**Finding the biaxial strain in the (0001) plane at which HfSnSe2S2 (P3m1) reaches the wanted volume per atom**

We look for the biaxial strain in the (0001) plane at which HfSnSe2S2 (P3m1) has a volume per atom of 22.652 Å³, within 0.080 Å³. All runs use PBE+D3(BJ) in GPAW. Runs are possible only at -4.5, -3, -1.5 and 0 %.

The first run, at 0 %, gives 23.748 Å³. It is known that stretching a crystal usually gives it more volume. With the value too high, the next setting is −1.5 %, and it gives 23.190 Å³. The last two runs, joined by a straight line, point to about −2.9 %. The nearest setting available is −3 %, which gives 22.649 Å³. The result meets the target of 22.652 Å³ within tolerance, and the search is complete.